## Matching a target substitution energy within cadmium-doped crystals that contain oxygen

Question: which of 13 cadmium-doped crystals that contain oxygen reaches a substitution energy of 1.27 eV, within 0.10 eV? I compute candidates one by one using PET-OMat-S+D3(BJ) in UPET 0.3.1. Earlier calculations give the change in volume per atom of each candidate:

| candidate | crystal structure | defect | change in volume (%) |
|---|---|---|---|
| Na3AgO | Pm-3m | Cd-doped, cell of 35 atoms | 0.89 |
| Al3InO6 | R3 | Cd-doped, cell of 40 atoms | 0.74 |
| Zn4GeSnO8 | F-43m | Cd-doped, cell of 28 atoms | 2.53 |
| BiIO | P4/nmm | Cd-doped, cell of 24 atoms | -1.48 |
| Bi2BrClO2 | P4mm | Cd-doped, cell of 24 atoms | -0.26 |
| NbInO4 | P2/c | Cd-doped, cell of 24 atoms | 1.17 |
| InAgO2 | R-3m | Cd-doped, cell of 28 atoms | 0.44 |
| MgZnGeSnO6 | R3 | Cd-doped, cell of 40 atoms | 2.50 |
| LiTaO3 | R3c | Cd-doped, cell of 40 atoms | 2.59 |
| InCuO2 | P6_3/mmc | Cd-doped, cell of 32 atoms | 0.72 |
| GaAgO2 | Pna2_1 | Cd-doped, cell of 32 atoms | 1.60 |
| LaGaO3 | R-3c | Cd-doped, cell of 30 atoms | 4.22 |
| MgGaInO4 | R3m | Cd-doped, cell of 28 atoms | 0.82 |

I rely on a trend from earlier results for cadmium-doped crystals that contain oxygen: those whose change in volume per atom is larger mostly have a substitution energy that is higher.

First, Cd-doped LiTaO3: 3.31 eV.

The result is above the target. Next is Cd-doped InAgO2, whose change in volume per atom is smaller at 0.44 %. It gives 2.21 eV.

Fitting a straight line to the last two results gives a change in volume per atom of about -1.40 %. The nearest candidate left is Cd-doped BiIO, at -1.48 %, which gives 0.91 eV.

Too low. I pick Cd-doped Bi2BrClO2, with a larger change in volume per atom of -0.26 %, and get 1.22 eV.

That puts it within the tolerance of the target, so this is the crystal sought, found after four runs.